Selecting from crystals of three elements by minimum direct gap

Target: minimum direct gap of 1.345 eV ± 0.060 eV among 11 crystals of three elements. Candidates are calculated one by one with rVV10 in the unnamed code.

The candidates and their volumes per atom, as found in earlier calculations, are as follows.

```
candidate        volume per atom (Å³)
WMo3Te8 (Imm2)                   26.6
H9C11O (P-1)                      9.0
NiPtO4 (P-3m1)                   11.1
Bi2TeSe2 (R-3m)                  31.9
AlB5N6 (P-6m2)                   10.1
SbTeS2 (P1)                      28.4
AgSbCl4 (C2/m)                   27.1
SiGeP2 (P3m1)                    23.7
ScSiTe3 (P-31m)                  31.1
WMoS4 (P-3m1)                    18.6
W2TeSe3 (C2/m)                   22.8
```

Among crystals of three elements, a larger volume per atom has mostly gone with a smaller minimum direct gap in earlier results. The search uses this to pick candidates.

Starting with W2TeSe3: 1.129 eV.

Below target. Next is WMoS4, with a smaller volume per atom of 18.6 Å³: 1.378 eV.

This crystal meets the target within the tolerance. The search stops here.